The aim is to find the biaxial strain in the (100) plane at which the mean nearest-neighbour distance of GaCuSe2 (I-42d) reaches 2.4185 Å, within 0.0006 Å. Calculations with HISS in the unnamed plane-wave code are used to answer this. Runs can be carried out at -0.5, 0, +0.5 and +1 %, and at no other settings.

Starting at 0 %, the calculation returns 2.4139 Å.
As the result is too low and stretching a crystal usually moves its atoms apart, the search moves to +1 %. That run gives 2.4203 Å.
A straight line through the last two runs reaches the target at about +0.72 %. The nearest available setting is +0.5 %, which gives 2.4171 Å.
The target 2.4185 Å falls between the results for +0.5 % and +1 %, which are adjacent settings. Both miss the tolerance. Closest: +0.5 %, at 2.4171 Å. A straight line between the two results crosses the target near +0.72 %.